The aim here is to find the strain along [001] under uniaxial stress at which the volume per atom of Ba2ZrTiO6 (P4/mmm) equals 13.815 Å³ to within 0.007 Å³. The calculations use rigid-ion Morse as implemented in LAMMPS. Calculations are available only at -1, -0.5, 0, +0.5 and +1 %.

At 0 %, the starting point, the value is 13.852 Å³. So far the value is too high. It is known that stretching a crystal usually gives it more volume. The next run accordingly used −0.5 % and obtained 13.819 Å³. This lies within the tolerance, and the search ends after two runs.